Search among crystals of space group P4/mmm that contain oxygen for a wanted density of states near the Fermi level

Among 10 crystals of space group P4/mmm that contain oxygen, we looked for a crystal with a density of states near the Fermi level of 0.20 states/eV per atom, within 0.03 states/eV per atom. Each candidate was calculated separately with AM05 in VASP.

The following table lists the mean atomic mass, already known for each candidate.

| candidate | mean atomic mass (u) |
|---|---|
| TiTaPb2O6 | 73.9 |
| Ba2HfNbO6 | 64.2 |
| NbSnPb2O6 | 72.2 |
| Lu2Y2O | 108.8 |
| Ba2TiNbO6 | 51.1 |
| TiTaSn2O6 | 56.2 |
| ZrTaPb2O6 | 78.3 |
| La2Y2O | 94.3 |
| Ba2ZrNbO6 | 55.5 |
| SrNbSeO2 | 58.3 |

Earlier results for crystals of space group P4/mmm that contain oxygen showed that those with a higher mean atomic mass mostly had a higher density of states near the Fermi level, and this guided the choice of candidates. Ba2HfNbO6 was taken first, and its density of states near the Fermi level came out at 0.24 states/eV per atom. The result was above the target, and we moved to a lower mean atomic mass with SrNbSeO2 (58.3 u), which gave 0.32 states/eV per atom. SrNbSeO2 did not follow the rule of thumb, and its result ended further from the target. The mean atomic mass therefore did not fully decide the outcome, and we carried on. Since the value was too high, the next candidate had a lower mean atomic mass. This was Ba2ZrNbO6, with a mean atomic mass of 55.5 u, and it gave 0.23 states/eV per atom. With this result close enough to 0.20 states/eV per atom, the search among the crystals was complete.